## Search for the biaxial strain in the (110) plane that yields a specified band gap in Sr2ZrSnO6 (I4/m)

The aim is to identify the biaxial strain in the (110) plane for which the band gap of Sr2ZrSnO6 (I4/m) equals 3.86 eV to within 0.03 eV. This is addressed by calculations with CP2K at the PBE level. Runs are possible at -2, -1, 0, +1 and +2 % only, and no other settings were considered.

The first calculation, at +2 %, gives 3.30 eV. A value that was too low was obtained at the extreme setting used first, so that only one side of the range was left to be searched. The calculation with 0 % gave 3.59 eV. A straight line through the last two results reaches the target at about −1.9 %. The nearest available setting, −2 %, gives 3.85 eV. The result therefore agrees with the target of 3.86 eV within the tolerance, so no further runs were made. In total, three runs were required.